Strain along [001] under uniaxial stress required for a target uniaxial stress in ZnSn3O4 (I4mm)

The task is to find the strain along [001] under uniaxial stress at which the uniaxial stress of ZnSn3O4 (I4mm) reaches 0.535 GPa, within 0.060 GPa. This is determined by calculations with SevenNet-l3i5+D3(BJ) in SevenNet. Only the settings -2, -1, +1 and +2 % can be run.

At +1 %, the calculated value is 0.275 GPa. So far the value is too low. It is known that more stretching needs more tensile stress. The next setting is therefore +2 %, which gives 0.546 GPa. This is within the tolerance, and the search ends. By interpolation between the calculated points, exactly 0.535 GPa corresponds to roughly +1.96 %.